Which of 15 crystals with the Heusler structure has a minimum optical phonon frequency of 143 cm⁻¹, within 4 cm⁻¹? We compute the minimum optical phonon frequency one candidate at a time with MACE-MPA-0 in MACE 0.3.16. Below are the mean nearest-neighbour distances of the candidates, as found in earlier calculations.

```
candidate  mean nearest-neighbour distance (Å)
Al2CuRh                                   2.59
Cd2AgAu                                   2.93
Ni2AuSn                                   2.68
CsLi2Sb                                   3.30
CrBe2Co                                   2.31
MnAlNi2                                   2.51
MnFe2Si                                   2.42
AlCoAg2                                   2.70
LiCdAg2                                   2.87
Ga2AuPd                                   2.77
FeNi2Ir                                   2.53
LiInAg2                                   2.87
MgAlRh2                                   2.65
Al2CoPt                                   2.57
Zn2RhRu                                   2.62
```

For crystals with the Heusler structure, earlier results mostly pair a larger mean nearest-neighbour distance with a lower minimum optical phonon frequency, and this guides the search.

Starting with Zn2RhRu, the minimum optical phonon frequency comes out as 111 cm⁻¹. Since the value is too low, we pick MnAlNi2 with its smaller mean nearest-neighbour distance (2.51 Å) and obtain 181 cm⁻¹. From a straight line through the last two points, the mean nearest-neighbour distance should be near 2.57 Å. We choose Al2CoPt, with 2.57 Å, and obtain 144 cm⁻¹. The target, 143 cm⁻¹, is met within tolerance, so the search ends with this crystal after three runs.